## Locating a target band gap within a set of crystals of space group F-43m

Among 13 crystals of space group F-43m, we searched for one with a band gap of 4.2 eV, within 0.2 eV, calculating one candidate at a time with VASP 6.6.1 at the LAK level.

For each candidate, the table below gives the mean nearest-neighbour distance obtained in earlier calculations.

| candidate | mean nearest-neighbour distance (Å) |
|---|---|
| AlNiCu2 | 2.5104 |
| GeCO4 | 1.4303 |
| Li2AuSn | 2.8458 |
| SrLiZrNbO6 | 2.1753 |
| TiSiO4 | 1.6491 |
| BaSrZrHfO6 | 2.2588 |
| RbKCrF6 | 2.0816 |
| Li2GaIr | 2.5955 |
| SnSiO4 | 1.6581 |
| BaTaSbO6 | 2.0866 |
| BaBIF4 | 1.9812 |
| Li2AlRh | 2.5968 |
| CsKSiF6 | 2.0000 |

Among crystals of space group F-43m, a larger mean nearest-neighbour distance has mostly gone with a smaller band gap in earlier results, and the choice of candidates is guided by this. Calculated first, CsKSiF6 has a band gap of 8.0 eV. Being too high, this led us to a candidate with a larger mean nearest-neighbour distance, namely Li2AlRh (2.5968 Å), for which the calculation gives 0.0 eV. On a linear estimate from the two most recent results, the target corresponds to a mean nearest-neighbour distance near 2.2835 Å. The closest remaining candidate is BaSrZrHfO6, at 2.2588 Å. Its result is 4.1 eV. With this result, the search has found the crystal it was looking for, after three runs.